# Screening crystals that contain hafnium for a target formation energy

Which of these 14 crystals that contain hafnium has a formation energy of -1.538 eV/atom, within 0.100 eV/atom? The formation energy is calculated with PBEsol in Quantum ESPRESSO, one candidate at a time.

The table below lists the mean nearest-neighbour distance of each candidate, taken from earlier calculations.

```
candidate              mean nearest-neighbour distance (Å)
ZrHfTi4N6 (C2/m)                                     2.120
HfPdSi (half-Heusler)                                2.605
ZrHf2NbO8 (P-4m2)                                    2.052
SrCaHf2O6 (P4mm)                                     2.123
Hf2CN (Pmmn)                                         2.259
Hf2SiN4 (R3m)                                        1.869
HfCo2Ge (P4/mmm)                                     2.569
Hf4CN2 (I-4m2)                                       2.223
HfCo2Si2 (I4/mmm)                                    2.341
HfAlAu2 (Heusler)                                    2.829
ZrHfO4 (Pnc2)                                        2.037
SrHfNbPbO6 (F-43m)                                   2.185
HfTiZnPd (P4/mmm)                                    2.745
HfRu (CsCl type)                                     2.777
```

For crystals that contain hafnium, earlier results point to a simple pattern: the mean nearest-neighbour distance and the formation energy tend to rise together. A larger mean nearest-neighbour distance mostly means a higher formation energy, and the choice follows from that.

The search starts with HfTiZnPd, which gives -0.391 eV/atom.

Too high. Moving to a smaller mean nearest-neighbour distance, the next choice is HfCo2Si2 (2.341 Å), which yields -0.820 eV/atom.

That is too high, so the next candidate has a smaller mean nearest-neighbour distance: SrCaHf2O6, with 2.123 Å. It gives -3.401 eV/atom.

A linear estimate based on the last two results gives a mean nearest-neighbour distance of about 2.280 Å. Since Hf2CN is nearest among those left, at 2.259 Å, it is calculated next and gives -1.553 eV/atom.

This crystal is within the tolerance, and the search is complete.